The question addressed here is which of 11 crystals of three elements has a volume per atom of 9.27 Å³, within 0.60 Å³. The volume per atom is calculated for one candidate at a time with GFN1-xTB in tblite.

The following table lists the candidates together with their mean atomic mass, which is already known.

```
candidate,structure,mean atomic mass (u)
Si4Ge3Sn,P3m1,56.1
B2PN,R3m,16.7
Ga3In4P7,R3m,63.2
Al3AsP2,Cc,36.3
Al6AsP5,C222,32.6
Cu6Br5Cl,P31m,68.0
Al2AsP,I-42d,40.0
Si7SnC8,P3m1,25.7
Ag3AuCl4,P-43m,82.8
Ti2CN,P4/mmm,30.4
Nb2CrSe4,C2/m,79.1
```

In crystals of three elements, a higher mean atomic mass has usually been associated with a larger volume per atom. This observation, limited to crystals of three elements, guides the order in which candidates are examined. The search begins with Cu6Br5Cl, for which the calculation gives 23.87 Å³. As the result is too high, B2PN is chosen next, its mean atomic mass of 16.7 u being lower. It produces 8.97 Å³. With this value the search is complete, as this crystal meets the requirement.